Search among crystals that contain strontium for a specified effective hole mass

To find which of 13 crystals that contain strontium reaches an effective hole mass of 1.12 mₑ (within 0.05 mₑ), candidates were run one by one with PBE in VASP 6.6.1. Prior to the calculations, each structure was relaxed with PBEsol.

From earlier calculations, the minimum direct gap of each candidate is:

| candidate | minimum direct gap (eV) |
|---|---|
| BaSrTi2O6 (Fm-3m) | 1.8 |
| Sr4Sb2O (I4/mmm) | 1.0 |
| SrTi2PbO6 (Amm2) | 1.7 |
| SrZr2PbO6 (I-42m) | 3.5 |
| Sr2HfTiO6 (P4/m) | 2.7 |
| Sr3P2O8 (R-3m) | 5.9 |
| SrSnS3 (Pnma) | 1.1 |
| SrZnPF (P4/nmm) | 0.9 |
| SrCaO2 (Pnma) | 3.2 |
| Sr2ZrPbO6 (Fm-3m) | 2.9 |
| Sr2HfSnO6 (P4/m) | 4.1 |
| SrLi4Se2I2 (P4/mmm) | 2.1 |
| BaSrHf2O6 (Amm2) | 3.1 |

Guided by earlier results for crystals that contain strontium, where a larger minimum direct gap mostly came with a larger effective hole mass, the search picks candidates accordingly. Run 1: Sr2ZrPbO6, with 1.27 mₑ. Next, Sr2HfTiO6, picked for its smaller minimum direct gap of 2.7 eV because the last value was too high. It returns 1.25 mₑ. The value is above target. A smaller minimum direct gap should help, so BaSrTi2O6 (minimum direct gap 1.8 eV) was run next and gives 1.16 mₑ. This is the crystal the search was looking for, so it ends here.